Question: at which pressure does the lattice parameter a of GeSnN2 (I-42d) reach 5.5955 Å, within 0.0060 Å? Calculations with PBE in CP2K 2026.2 are used to answer it. Runs are available only at 0, 4, 8 and 16 GPa.

First, at 4 GPa: 5.6259 Å.

At this stage the value is too high. Given that pressure usually shortens the lattice parameters, 16 GPa is the setting to try. It returns 5.5803 Å.

The runs at 4 GPa and 16 GPa fall on either side of the target. At 8 GPa, in between, the value is 5.6113 Å.

Result of the search: no setting found. The target, 5.5955 Å, falls between the values for the neighbouring settings 8 GPa and 16 GPa, and neither is close enough. 16 GPa is nearer, at 5.5803 Å. Interpolating linearly, the target would be reached at about 12.1 GPa.